### Matching a wanted maximum zone-centre phonon frequency without LO shift among crystals with the cubic Laves structure

Among 11 crystals with the cubic Laves structure, we look for one with a maximum zone-centre phonon frequency without LO shift of 368 cm⁻¹, within 7 cm⁻¹. The maximum zone-centre phonon frequency without LO shift is calculated with PET-OMat-S in UPET for one candidate after another. Below is the volume per atom of each candidate, taken from earlier calculations.

| candidate | volume per atom (Å³) |
|---|---|
| TiCo2 | 12.2 |
| HfCd2 | 21.3 |
| CaAl2 | 21.5 |
| NbOs2 | 16.3 |
| HfNi2 | 13.7 |
| Cu2Au | 13.8 |
| SrPt2 | 20.4 |
| YCo2 | 15.2 |
| CaRh2 | 18.0 |
| CaGa2 | 21.3 |
| CaIn2 | 28.1 |

To choose the next candidate, we use a trend seen in earlier results for crystals with the cubic Laves structure: where the volume per atom is larger, the maximum zone-centre phonon frequency without LO shift is mostly lower. The search opens with CaAl2. Its maximum zone-centre phonon frequency without LO shift is 342 cm⁻¹. The value lies below the target. Moving to a smaller volume per atom, we calculate SrPt2, whose volume per atom is 20.4 Å³, and get 180 cm⁻¹. For SrPt2, the result went the wrong way despite the rule of thumb. Clearly the volume per atom does not decide everything, and the search goes on. We fall short of the target, so the next candidate is HfNi2, with a smaller volume per atom of 13.7 Å³. Its result is 346 cm⁻¹. A straight line through the last two results puts the target at a volume per atom of about 12.8 Å³. Among the crystals left, TiCo2 comes nearest, with 12.2 Å³, and it gives 366 cm⁻¹. This value is within the tolerance, so this crystal is the one we wanted.